## Search over strain along [11-20] under uniaxial stress for a chosen volume per atom of Zn2CdS3 (P3m1)

Calculations with CHGNet 0.3.0 in the chgnet package were used to find at which strain along [11-20] under uniaxial stress the volume per atom of Zn2CdS3 (P3m1) came to 21.94 Å³, within 0.02 Å³. The runs were restricted to the following settings: -3, -1.5, 0, +1.5 and +3 %.

A first calculation at 0 % yielded 22.18 Å³.

-3 % was tried next and gave 21.93 Å³. It had been chosen because the value was too high and because stretching a crystal usually gives it more volume.

This met the tolerance, and the search stopped after two runs.

Interpolated between the runs, 21.94 Å³ itself would have been obtained at about -2.88 %.